## A screen of crystals of space group Imm2 by shear modulus

Among 11 crystals of space group Imm2, one was sought with a shear modulus of 44.68 GPa, within 4.00 GPa. The MACE-MPA-0+D3(BJ) calculations, run in MACE 0.3.16, took one candidate at a time. For each candidate, the mean nearest-neighbour distance was known from previous calculations. These values are collected in the following table.

```
candidate,mean nearest-neighbour distance (Å)
TaNbP2,2.49
BeHg4Te5,2.67
Cd4HgTe5,2.83
WMo3S8,2.41
Mg2Zn3O5,1.98
LaYAl2O6,1.99
Al3In2As4P,2.47
Al2GaSbAs2,2.48
ScGa2N3,1.97
Al3SbAs2,2.48
Be4CdTe4S,2.35
```

Previous calculations on crystals of space group Imm2 had shown a tendency for the shear modulus to be lower when the mean nearest-neighbour distance was larger. That tendency guided which candidate came next. LaYAl2O6 was calculated first. Its shear modulus came to 113.22 GPa. That was too high, so the next candidate had a larger mean nearest-neighbour distance: Al2GaSbAs2, with 2.48 Å. It gave 31.30 GPa. According to a linear estimate, the target corresponded to a mean nearest-neighbour distance of about 2.40 Å. The best match left was WMo3S8, at 2.41 Å, giving 42.74 GPa. This was the crystal in question, since its value lay within the tolerance of the target.